The question is which of 11 crystals of space group P3m1 has a volume per atom of 26.87 Å³, within 0.50 Å³. The volume per atom is calculated with RPBE+D3 in GPAW 26.7.0, one candidate at a time. For each candidate, the table gives the mean atomic mass, which is known in advance.

```
candidate,mean atomic mass (u)
SiSnC2,42.70
Ga4TeSe3,80.43
Mg2PCl,28.76
Al2PN,24.74
Na2CuBr2Cl,50.80
Mg2PI,51.62
CuAg2Br2Cl,79.09
Be2BiCl,65.61
Si2SnC3,35.15
Mg2PBr,39.87
SiPbP2,74.31
```

Earlier results for crystals of space group P3m1 show that those with a higher mean atomic mass mostly have a larger volume per atom, and this guides the choice of candidates.

The calculation for Na2CuBr2Cl, the first candidate, yields a volume per atom of 23.43 Å³. The value is too low, which points to a higher mean atomic mass. The next choice, Be2BiCl at 65.61 u, yields 21.04 Å³. Contrary to the rule of thumb, Be2BiCl took the result further from the target, which shows that the mean atomic mass does not decide the matter alone. The search goes on. Since the result lies below the target, the next candidate should have a higher mean atomic mass. The crystal Ga4TeSe3, with 80.43 u, gives 26.96 Å³. This meets the target of 26.87 Å³ within the tolerance, so this crystal is the match, after three runs.